Searching crystals of space group R-3c for a target band gap

Which of 13 crystals of space group R-3c has a band gap of 3.049 eV, within 0.200 eV? We calculate the band gap with HSE06@PBE in GPAW 26.7.0, one candidate after another. We use crystal structures that were relaxed beforehand with PBEsol. The table below lists the known mean atomic mass of every candidate.

```
candidate	mean atomic mass (u)
AlBiO3	56.79
YAlSe3	70.56
AlCl3	33.33
KBiO3	59.21
MgSiO3	20.08
AlGaO3	28.94
Ba4HfO6	74.89
CsSrF3	55.50
NaNO3	17.00
Sr3LiRuO6	42.44
SrCO3	29.53
LiTaO3	47.18
Zn3AuSbO6	55.53
```

For crystals of space group R-3c, earlier results link a higher mean atomic mass to a mostly smaller band gap, and the search relies on this link.

The search starts at Zn3AuSbO6, whose band gap is 1.074 eV. The result is too low. A lower mean atomic mass points to AlCl3, with 33.33 u, and the calculation gives 4.793 eV. The last two results, joined by a straight line, point to a mean atomic mass of about 43.74 u. Among the candidates left, Sr3LiRuO6 with 42.44 u is nearest, and its result is 2.219 eV. None of the untried candidates has a mean atomic mass between 33.33 u and 42.44 u, the range in which the results so far and the search rule place the wanted crystal. The search therefore ends after three runs without finding it. The closest value belongs to Sr3LiRuO6, at 2.219 eV.